We calculate the longitudinal speed of sound of 10 crystals of space group Amm2 one after another, with PET-OMAD-S in UPET, until one lands within 0.20 km/s of 7.45 km/s. The volume per atom of each candidate is known from earlier calculations and appears below.

| candidate | volume per atom (Å³) |
|---|---|
| La2ZnSi | 25.51 |
| Ti2Pd3MoGe3 | 15.10 |
| MoPN3 | 13.26 |
| Sr3Ca3Au2Hg2 | 30.33 |
| TaNb4CN4 | 10.78 |
| CdCu2SnTeSe3 | 25.33 |
| Cd4TeSeS2 | 27.78 |
| HfSi3C4 | 11.71 |
| Al3GaSb3P | 26.68 |
| Zr3HfSi8 | 16.20 |

For crystals of space group Amm2, earlier results link a larger volume per atom to a lower longitudinal speed of sound in most cases. The search uses this to pick candidates. For Cd4TeSeS2, the first candidate, the calculation gives 3.66 km/s. The value is too low. Next comes HfSi3C4, with a smaller volume per atom of 11.71 Å³, and it gives 7.43 km/s. This crystal meets the target of 7.45 km/s. The search ends after two runs.